This search concerns ZnS (zinc blende) and its minimum direct gap. The target is 2.41 eV, with a tolerance of 0.03 eV. The setting to vary is the thickness of a film with (110) faces, and the runs use PBE in the unnamed plane-wave code. Calculations are available only at 3.9, 7.7, 11.6 and 15.4 Å.

The search starts at 15.4 Å. The result is 2.23 eV.

The first run was made at a setting at one end of the range, and its value was too low, so only settings on one side remain. The next run therefore uses 7.7 Å, which gives 2.42 eV.

This value is close enough to 2.41 eV. The search ends after two runs.